### Which of the crystals that contain barium has the wanted elastic constant C11

The search covers 8 crystals that contain barium, looking for an elastic constant C11 of 102.5 GPa give or take 8.0 GPa. Each candidate is calculated in turn, with r2SCAN in the unnamed plane-wave code.

Earlier calculations give the volume per atom of each candidate, as listed below.

```
candidate         structure  volume per atom (Å³)
BaTiSe3    cubic perovskite                25.817
BaTiO3                  R3m                13.024
BaS               rock salt                33.155
BaSrTi2O6               R3m                12.487
BaSiO3     cubic perovskite                10.893
BaTiO3     cubic perovskite                12.743
BaGeO3     cubic perovskite                12.019
BaTiS3     cubic perovskite                22.392
```

In earlier results for crystals that contain barium, the elastic constant C11 was mostly lower where the volume per atom was larger. This rule, limited to crystals that contain barium, informs the selection. BaSrTi2O6 is calculated first and gives 283.4 GPa. Above the target, so the search moves to a larger volume per atom. BaTiSe3, with 25.817 Å³, gives 101.6 GPa. This is the crystal that was looked for, so the search ends here.